Calculations with r2SCAN+D3(BJ) in VASP, one candidate at a time, are to find which of 10 crystals that contain oxygen has a maximum zone-centre phonon frequency without LO shift of 2346 cm⁻¹ within 100 cm⁻¹.

The mean nearest-neighbour distance of each candidate, known from earlier calculations, is listed below.

```
candidate	mean nearest-neighbour distance (Å)
ScHO2 (Cmc2_1)	1.54
PdO2 (CdI2 type)	2.01
H4C4NO (C2/c)	1.12
P2O3 (Fd-3m)	1.65
SO2 (Aea2)	1.44
HgH3CSO3 (C2/c)	1.39
H10C15O2 (P-1)	1.15
TeO2 (Aea2)	1.91
Au2C2SN2O (Pm)	1.45
H4C9N2O (C2/m)	1.20
```

In crystals that contain oxygen, as earlier results show, the maximum zone-centre phonon frequency without LO shift mostly falls as the mean nearest-neighbour distance rises, being lower where the mean nearest-neighbour distance is larger, and the choice follows this.

The search starts with TeO2, which gives 635 cm⁻¹.

This result is too low, so a crystal with a smaller mean nearest-neighbour distance is taken next: Au2C2SN2O, with a mean nearest-neighbour distance of 1.45 Å. It gives 2295 cm⁻¹.

At 2295 cm⁻¹, Au2C2SN2O meets the target, after two runs in all.